The task here is to pick out, from 14 crystals of space group P2/m, one with a mean nearest-neighbour distance of 2.7462 Å to within 0.0100 Å. The mean nearest-neighbour distance is calculated one crystal after another, using r2SCAN+D3(BJ) in VASP. For reference, the mean atomic mass of each candidate, known beforehand:

```
candidate   mean atomic mass (u)
W2SeS3                        90
ZrPtSe4                      100
ZrTiTe4                      108
VPtTe4                       126
HfPtS4                        84
ZrHfTe2Se2                   114
HfSnS4                        71
TiPtSe4                       93
HfSnSe4                      102
Ti2TaReS8                     60
TaPt2SnTe8                   143
ZrHfSe4                       98
TiPtS4                        62
HfTiSe2S2                     75
```

The choice leans on earlier results for crystals of space group P2/m, where a higher mean atomic mass has mostly meant a larger mean nearest-neighbour distance.

1. VPtTe4 goes first and comes out at 2.6994 Å.
2. That's too low, so next is a crystal with a higher mean atomic mass: TaPt2SnTe8, at 143 u. It gives 2.7525 Å.

So this crystal is the one, and no further candidates need checking.